Locating the pressure at which GeBiSbSe4 (I-4m2) reached the desired density

Calculations with PBEsol in VASP were made to find at which pressure the density of GeBiSbSe4 (I-4m2) would come to 6.72 g/cm³, with a tolerance of 0.04 g/cm³. No settings other than 0, 2, 4 and 8 GPa could be used for the runs.

A first run was made at 8 GPa. It gave 7.26 g/cm³. So far the result had been too high. It is known that pressure raises the density. The search therefore moved to 4 GPa, and this gave 6.90 g/cm³. A linear estimate from the last two runs placed the target near 2.0 GPa. The run was made at the nearest available setting, 2 GPa, and gave 6.71 g/cm³. The result at 2 GPa, 6.71 g/cm³, was close enough to 6.72 g/cm³, and the search stopped there.